At what biaxial strain in the plane normal to [001] does the pressure of CdSe (wurtzite) come to 1.4 GPa, within 0.1 GPa? To answer this, we carried out PBEsol calculations with the unnamed plane-wave code. The setting can take only the values -3, -2.4, -1.8, -1.2 and -0.6 %, and no other values were available for the calculations.

A first run at -1.2 % gives 0.7 GPa. Our value is too low. We know that stretching a crystal lowers the pressure in it, so the next setting to try is -1.8 %, and it yields 1.0 GPa.

Fitting a straight line to the last two points gives an estimate of about -2.60 %. The next run is at the nearest available setting, -2.4 %, and gives 1.4 GPa. With this, the target of 1.4 GPa is met within the tolerance, and the search is finished after three runs.